Finding the right biaxial strain in the (001) plane for a chosen density in W4Mo3 (Fmmm)

The question here is which biaxial strain in the (001) plane brings the density of W4Mo3 (Fmmm) to 15.42 g/cm³, within 0.01 g/cm³. We answer it with EAM calculations in LAMMPS. Results can be obtained for -0.5, 0, +0.5 and +1 % and nothing in between.

At 0 %, the first calculation comes out at 15.32 g/cm³.

With the current value too low, we can use a simple physical fact. Stretching a crystal usually lowers its density. Following this, the search moves to -0.5 % and obtains 15.41 g/cm³. This meets the target of 15.42 g/cm³ within the tolerance, so no further runs are needed. In all, the search took two runs.